This section searches 13 crystals that contain bismuth for one with an effective hole mass of 0.550 mₑ. A deviation of 0.050 mₑ is allowed. Each candidate is calculated separately with GLLB-SC in GPAW 26.7.0. A relaxation with PBEsol was done first. The calculations here use the resulting structures. The next table shows one value per candidate. It is the minimum direct gap, taken from earlier calculations.

```
candidate           minimum direct gap (eV)
Cs2AgBiBr6 (Fm-3m)                    3.358
TlBiI4 (Cmmm)                         1.889
TlBiCl4 (Cmmm)                        3.206
BiSbS3 (C2)                           2.064
RbBiS2 (R-3m)                         3.074
TlBiBr4 (Cmmm)                        2.502
ScAl2BiO6 (I-42m)                     4.908
Cs2LiBiBr6 (Fm-3m)                    5.176
LiPb2BiO6 (R3)                        1.946
BiSbSe3 (C2)                          1.312
TaPb2BiO6 (Amm2)                      3.308
LiBiTeSe (Pmn2_1)                     1.804
B3BiSbAs (P3m1)                       0.620
```

We use a trend to guide the search. For crystals that contain bismuth, earlier results link a larger minimum direct gap to a larger effective hole mass in most cases.

1. The first candidate is TaPb2BiO6. Its effective hole mass comes out as 0.755 mₑ.
2. Since the value is too high, the search moves to a smaller minimum direct gap. The next candidate is TlBiBr4, with 2.502 eV. It gives 0.560 mₑ.

This crystal meets the target. No further candidates need to be checked.